At what pressure does the lattice parameter a of Ta2WMoN4 (P3m1) come to 2.8446 Å (within 0.0010 Å)? To find out, we ran LDA calculations in SIESTA 5.4.2. Only a fixed set of settings is available for runs, namely 0, 2, 4 and 8 GPa.

We start at 0 GPa and get 2.8550 Å. Given that pressure usually shortens the lattice parameters, and with the last value too high, the search moves on to 4 GPa. That run gives 2.8448 Å. The target of 2.8446 Å is met within the tolerance, and the search ends here.